The task was to find which of 11 crystals of space group P3m1 had a volume per atom of 30.2 Å³, within 0.8 Å³. The volume per atom was calculated with PBE in the unnamed plane-wave code for one candidate at a time.

Before the search, the mean atomic mass of every candidate was already known. The values are listed here.

```
candidate,mean atomic mass (u)
SrCuB5,29.3
Hf4H3,102.4
AlSi2N,24.3
Mg3Sn3N,63.3
LaAl3N2,41.3
Be3TeSe2,52.1
B5P,14.2
Ge2SnTe3,107.8
Al2BN3,17.8
Ga2TeS5,53.4
MgCd2Se3,81.0
```

Earlier results for crystals of space group P3m1 showed that those with a higher mean atomic mass mostly had a larger volume per atom, and this guided the choice of candidates. We started with Hf4H3, which gave 14.0 Å³. With the result too low, we chose Ge2SnTe3, whose mean atomic mass of 107.8 u was higher. Its calculation gave 29.8 Å³. This was the crystal in question, found after two runs.